Protocol: setting the band gap of Pt3SeS5 (single layer) through the biaxial strain in its plane

For Pt3SeS5 (single layer), the biaxial strain in its plane is to be found at which the band gap comes to 1.87 eV ± 0.01 eV. Each setting is calculated with rSCAN in VASP 6.6.1. Within this protocol, a run can be made at each of 0, +0.75, +1.5 and +2.25 %, and at no setting outside this list.

At 0 %, the starting point, the calculation gives 1.96 eV. The value obtained at the extreme setting used first is too high. This leaves only the settings on one side to be examined, beginning with +1.5 %, for which the calculation gives 1.85 eV. The target lies between the results at 0 % and +1.5 %, so the next run is at +0.75 %, between the two. It gives 1.91 eV. The target of 1.87 eV lies between the results for +0.75 % and +1.5 %, which are neighbouring settings, but neither result is within the tolerance. The closest is +1.5 %, with 1.85 eV. A straight line between the two results reaches the target at about +1.25 %.